**Matching a wanted mean nearest-neighbour distance for TaVC2 (R-3m) by adjusting the biaxial strain in the (0001) plane**

Find the biaxial strain in the (0001) plane for which the mean nearest-neighbour distance of TaVC2 (R-3m) is 2.137 Å, to within 0.001 Å. The mean nearest-neighbour distance comes from PET-MAD-S 1.6 calculations in UPET. The available settings are -0.5, 0, +0.5 and +1 %. There are no runs at any other setting.

The first run is at +0.5 % and gives 2.147 Å.

Current value: too high. The physics says that stretching a crystal usually moves its atoms apart, so the next setting is 0 %, and it yields 2.142 Å.

A straight line through the last two runs reaches the target at about −0.50 %. The nearest available setting is −0.5 %, which gives 2.137 Å.

That is within the tolerance, so the search stops here.